# Search over biaxial strain in the (0001) plane for a target mean nearest-neighbour distance of Pd6SiGe2 (P3)

Calculations with MACE-MPA-0 in MACE are used to find the biaxial strain in the (0001) plane at which the mean nearest-neighbour distance of Pd6SiGe2 (P3) comes to 2.5051 Å, within 0.0004 Å. Runs are possible at 0, +0.8, +1.6 and +2.4 % and at no other settings.

A first run was made at 0 %, giving 2.4999 Å.

The result so far is too low. Given that stretching a crystal usually moves its atoms apart, the appropriate next setting is +0.8 %, and the value obtained with it is 2.5023 Å.

Drawing a straight line through the last two results gives about +1.73 % for the target. At +1.6 %, the nearest setting available, 2.5051 Å was found.

The tolerance is met, so the search is ended here.